I wanted one of 13 films with (010) faces with an ionisation energy of 7.3 eV, within 0.1 eV. The candidates were calculated one by one with HSE06@PBE in GPAW. For the geometries, I used structures that had already been relaxed with PBEsol, a different method.

These are the band gap values from earlier calculations, one per candidate:

| candidate | crystal structure | film | band gap (eV) |
|---|---|---|---|
| AlGa4As4P(010) | Cm | 6.0 Å | 0.9 |
| Li2TaNbO6(010) | Amm2 | 9.8 Å | 5.1 |
| AlIn2N3(010) | Imm2 | 20.3 Å | 1.5 |
| MgCdSnO4(010) | – | 10 Å, Mg at the surface | 2.7 |
| GaAl3N4(010) | Cm | 6.3 Å | 3.8 |
| KCSN(010) | Pbcm | 6.6 Å | 5.5 |
| SrF2(010) | Pnma | 7.5 Å | 8.1 |
| BaSnO2(010) | P2_1/c | 16.4 Å | 2.6 |
| AlIn2As3(010) | Imm2 | 6.3 Å | 1.0 |
| Li4SiGeO6(010) | Cm | 9.5 Å | 5.9 |
| HfO2(010) | P2_12_12 | 10.3 Å | 3.9 |
| AlAsN2O(010) | Cc | 8.7 Å | 3.6 |
| AlInAsP(010) | Cc | 12.2 Å | 1.8 |

What helps here is that, in earlier results for films with (010) faces, a larger band gap has mostly come with a higher ionisation energy. So the band gap can guide which one to check. First up: AlGa4As4P(010), with an ionisation energy of 5.5 eV. That's below the target. Next is AlAsN2O(010), whose band gap is larger at 3.6 eV, and it gives 7.3 eV. This crystal fits 7.3 eV, which means the search is over after two runs.